Which of 14 silicon vacancies in crystals that contain silicon has a defect formation energy of 3.866 eV, within 0.200 eV? To find out, the defect formation energy is calculated with PBEsol in GPAW 26.7.0, one candidate at a time. For every candidate, the outward shift of the neighbours is known from previous calculations, as the following table shows.

| candidate | crystal structure | defect | mean outward shift of neighbours (Å) |
|---|---|---|---|
| NbWSi3Ge | Amm2 | Si vacancy (next to 3 Ge, 3 Nb, 2 Si and 2 W), cell of 35 atoms | 0.0 |
| ZrSi | Cmcm | Si vacancy, cell of 23 atoms | 0.0 |
| Si3Ge | P2/m | Si vacancy (next to 2 Ge and 2 Si), cell of 31 atoms | -0.4 |
| Si3Ge3C | Cm | Si vacancy (site 6 of 6), cell of 27 atoms | -0.4 |
| ZrBeSi | Cmcm | Si vacancy, +0.75% biaxial strain in the (10-10) plane, cell of 23 atoms | -0.1 |
| Si11Ge5 | Pm | Si vacancy (site 1 of 11), cell of 31 atoms | -0.2 |
| Si7SnC8 | Cm | Si vacancy (site 5 of 7), cell of 31 atoms | 0.3 |
| Si4SnC5 | R3m | Si vacancy (site 2 of 4), cell of 39 atoms | 0.2 |
| Si4Ge7Sn | P3m1 | Si vacancy (site 3 of 4), cell of 47 atoms | -0.5 |
| SiGe2 | P3m1 | Si vacancy (site 2 of 2), +4.5% biaxial strain in the (0001) plane, cell of 23 atoms | -0.2 |
| WMoSi4 | P4/mmm | Si vacancy (next to 1 Mo, 5 Si and 4 W), cell of 23 atoms | 0.0 |
| Si5C | P-6m2 | Si vacancy (site 1 of 5), cell of 35 atoms | 0.4 |
| Si5SnC6 | Cm | Si vacancy (site 1 of 5), cell of 23 atoms | 0.4 |
| SiPbC2 | P3m1 | Si vacancy (site 2 of 3), cell of 35 atoms | 0.4 |

In earlier calculations on silicon vacancies in crystals that contain silicon, a larger outward shift of the neighbours has mostly been accompanied by a higher defect formation energy, which gives the search a sensible direction.

The first candidate is the Si vacancy in Si4Ge7Sn, and its defect formation energy comes out at 1.508 eV. Being too low, the result points towards a larger outward shift of the neighbours, so the Si vacancy in Si11Ge5 is tried next. Its outward shift of the neighbours is -0.2 Å, and it yields 2.384 eV. Following a straight line through the last two points leads to an outward shift of the neighbours of about 0.3 Å. The best match left is the Si vacancy in Si7SnC8, with 0.3 Å, and the calculation returns 7.364 eV. On a linear estimate from the last two results, the target lies at an outward shift of the neighbours near -0.1 Å. The Si vacancy in ZrBeSi, with -0.1 Å, is the closest of the remaining crystals and gives 3.787 eV. That falls inside the tolerance, so this is the crystal the search set out to find.